### Finding the biaxial strain in the (001) plane that gives Ti2VMn2Zn3 (Amm2) a chosen volume per atom

This section determines the biaxial strain in the (001) plane that brings the volume per atom of Ti2VMn2Zn3 (Amm2) to 14.545 Å³ within 0.010 Å³. The calculations use MACE-MPA-0 in MACE. The calculations cover only the settings 0, +1, +2 and +3 %.

The first run, at 0 %, gives 14.324 Å³.

So far the value is too low. Given that stretching a crystal usually gives it more volume, the search turns to +2 %, where the calculation yields 14.469 Å³.

Drawing a straight line through the last two results, we expect the target at about +3.0 %. The nearest setting we can use is +3 %, which yields 14.550 Å³.

The result is close enough to the target of 14.545 Å³, so no further run is needed.